Using PBE in the unnamed plane-wave code, I looked for the pressure at which the density of Cs2InCuI6 (Fm-3m) equals 5.285 g/cm³ to within 0.040 g/cm³. Only the following settings could be computed: 0, 1, 2 and 4 GPa.

At 0 GPa, the result is 4.894 g/cm³. So far the value was too low. It is well established that pressure raises the density, so the next setting to try was 2 GPa, and it gave 5.311 g/cm³. This falls within the tolerance, and I stopped there. An interpolation between the runs suggests that exactly 5.285 g/cm³ is reached near 1.88 GPa.